# Protocol: selecting one of the films that contain carbon by its surface energy

The question is which of 10 films that contain carbon has a surface energy of 0.339 J/m², within 0.050 J/m². I calculate the surface energy for one candidate at a time with PBE in CP2K. For each candidate the mean nearest-neighbour distance is available from earlier calculations and is listed here.

```
candidate	crystal structure	film	mean nearest-neighbour distance (Å)
Ti2CN(110)	P4/mmm	6.4 Å	2.0933
Ti2InC(11-20)	P6_3/mmc	6.2 Å	2.2697
PbCO3(010)	Pnma	7.9 Å	1.5368
Zr2HfCN2(010)	Immm	9.2 Å	2.2048
NbSiGeC(11-20)	P3m1	7.3 Å	2.1068
LaC2(110)	I4/mmm	5.6 Å	1.7446
Zr3CN2(001)	I4/mmm	13.8 Å	2.2692
NbC(001)	rock salt	11.1 Å	2.1831
TaNbC2(110)	P4/mmm	8.9 Å	2.1376
AlInTeC(11-20)	R3m	7.2 Å	2.2010
```

In earlier results for films that contain carbon, the ones with a larger mean nearest-neighbour distance have mostly shown a higher surface energy. This guides which candidate I try next.

For the first candidate, TaNbC2(110), the result is 1.571 J/m².

Too high. The next candidate has a smaller mean nearest-neighbour distance: LaC2(110) (1.7446 Å). The result is 0.579 J/m².

Since the result exceeds the target, I choose PbCO3(010), with a smaller mean nearest-neighbour distance of 1.5368 Å. It yields 0.370 J/m².

That matches the target of 0.339 J/m² within the tolerance, and I stop after three runs.